Among 15 crystals that contain carbon, we seek one whose formation energy is -1.080 eV/atom within 0.060 eV/atom, calculating candidates one by one with PBEsol in Quantum ESPRESSO. The following table collects the mean nearest-neighbour distance of each candidate from earlier calculations.

| candidate | structure | mean nearest-neighbour distance (Å) |
|---|---|---|
| HfTiSiC | R3m | 2.297 |
| SnC | zinc blende | 2.179 |
| TaNb2C3 | Cmmm | 2.215 |
| ZnCN2 | R-3m | 1.465 |
| HfSiCN | P4/mmm | 2.156 |
| Si2SnC | Fmm2 | 1.988 |
| TiNbC2 | R-3m | 2.178 |
| SiC2N4 | Pm | 1.502 |
| Zr4Al2CO | P-3m1 | 2.437 |
| Hf3C2N | I4/mmm | 2.277 |
| NbVCN | Pmm2 | 1.984 |
| Sc2Hf3PC4 | R3m | 2.310 |
| Si5GeC4 | I-4m2 | 1.941 |
| TaNbVCN2 | Amm2 | 2.059 |
| Hf3TaC4 | P-43m | 2.105 |

Earlier results for crystals that contain carbon show that those with a larger mean nearest-neighbour distance mostly have a lower formation energy, and this guides the choice of candidates.

For Hf3TaC4, the first candidate, the result is -0.259 eV/atom. Since the result exceeds the target, the next choice is Zr4Al2CO, whose mean nearest-neighbour distance of 2.437 Å is larger. It yields -1.102 eV/atom. The target of -1.080 eV/atom is met by Zr4Al2CO, at -1.102 eV/atom, after two runs.